Search among crystals of space group Immm that contain oxygen for a target volume per atom

The target is a volume per atom of 10.643 Å³, within 0.200 Å³. The candidates are 11 crystals of space group Immm that contain oxygen. Each run uses PET-OMAD-S in UPET 0.3.1 on one candidate.

The candidates and their known mean atomic mass are listed below.

\begin{tabular}{lr}
\hline
candidate & mean atomic mass (u) \\
\hline
Zr3HfO8 & 48.3 \\
Si3SnO8 & 27.6 \\
GePb3O8 & 68.5 \\
Hf2SnO6 & 63.5 \\
Mg3Zn2O5 & 28.4 \\
SnPb3O8 & 72.4 \\
Ba2CuO3 & 64.4 \\
WSi3O8 & 33.0 \\
ZrTiGe2O8 & 34.4 \\
La3Ti2N3O4 & 51.5 \\
Hf3TiO8 & 59.3 \\
\hline
\end{tabular}

Among crystals of space group Immm that contain oxygen, a higher mean atomic mass mostly goes with a larger volume per atom. The search uses this to pick candidates. Candidate 1 is SnPb3O8, with a volume per atom of 13.739 Å³. The result is too high. So the search turns to a lower mean atomic mass. The choice is La3Ti2N3O4, at 51.5 u. Its result is 13.165 Å³. Too high a value calls for a lower mean atomic mass. The next candidate is ZrTiGe2O8, at 34.4 u. The result is 10.507 Å³. This value is close enough to the target. No further crystal is checked.